At which pressure does the mean nearest-neighbour distance of ZnCdSe2 (P-4m2) hit 2.445 Å, within 0.004 Å? We find out by running PBEsol calculations in CP2K. For this study, runs are limited to 0, 2, 4 and 6 GPa, with nothing in between.

We start at 0 GPa and get 2.515 Å. So far the result is too high. We know that pressure usually brings the atoms closer together, so that points to 4 GPa as the next setting. It gives 2.464 Å. From the last two runs, a linear estimate lands at about 5.5 GPa. The closest setting we can use is 6 GPa. Result: 2.443 Å. The search ends here, since this is within the tolerance. Total: three runs.

The runs described above are gathered in the following table, listed in the order they were run.

| pressure (GPa) | mean nearest-neighbour distance (Å) |
|---|---|
| 0 | 2.515 |
| 4 | 2.464 |
| 6 | 2.443 |